## Searching crystals of two elements for a target band gap

This section looks for a crystal among 8 crystals of two elements whose band gap is 2.84 eV, within 0.20 eV. Candidates are calculated one after another with revPBE in Elk. Before these calculations, the crystal structures had been relaxed with PBEsol.

Known values of mean atomic mass for all candidates are listed here.

```
candidate,mean atomic mass (u)
K2S (antifluorite),36.75
FeNi (P4/mmm),57.27
AuSn (NiAs type),157.84
Li2Ag3 (I4/mmm),67.50
SrTe (rock salt),107.61
CsBr (CsCl type),106.41
NaCl (rock salt),29.22
Re3Mo (P-6m2),163.65
```

Among crystals of two elements, a higher mean atomic mass has mostly gone with a smaller band gap in earlier results, and the search uses this as a guide. The first candidate is FeNi, and its band gap comes out as 0.00 eV. Since the value is below the target, a candidate with a lower mean atomic mass is chosen: NaCl, at 29.22 u. Its result is 5.47 eV. By a linear estimate from the last two results, the target corresponds to a mean atomic mass of about 42.71 u. Among those left, K2S is nearest with 36.75 u. It gives 2.71 eV. Here the search is complete. This is the crystal that matches 2.84 eV.